# Selection from crystals of the WC type by elastic constant C12

Calculations with PET-MAD-S 1.6 in UPET were used to find, among 9 crystals of the WC type, one whose elastic constant C12 is 52 GPa, within 5 GPa. One candidate was calculated at a time. The table below gives the volume per atom for each candidate, as obtained in earlier calculations.

| candidate | volume per atom (Å³) |
|---|---|
| LuMg | 26.10 |
| AuPt | 16.49 |
| MoN | 10.10 |
| CuIr | 13.19 |
| NbN | 10.96 |
| ZrTe | 24.39 |
| WN | 10.13 |
| NbP | 15.97 |
| CrN | 8.09 |

The candidates were chosen with the help of earlier results for crystals of the WC type, in which a larger volume per atom mostly goes together with a lower elastic constant C12. The first calculation was done for CrN and gave an elastic constant C12 of 142 GPa. Too high a result was obtained, and the next candidate, AuPt, was picked for its larger volume per atom of 16.49 Å³. Its result is 160 GPa. For AuPt, the result went the wrong way, which shows that the volume per atom does not decide everything. The search was continued from there. To bring the result down, LuMg was taken next, as its volume per atom of 26.10 Å³ is larger. It gave 39 GPa. The last two results, joined by a straight line, reach the target at a volume per atom of about 25.07 Å³. The candidate nearest to this, ZrTe (24.39 Å³), gave 54 GPa. This agrees with the target of 52 GPa within the tolerance, and the search was concluded with this crystal. In total, four runs were made.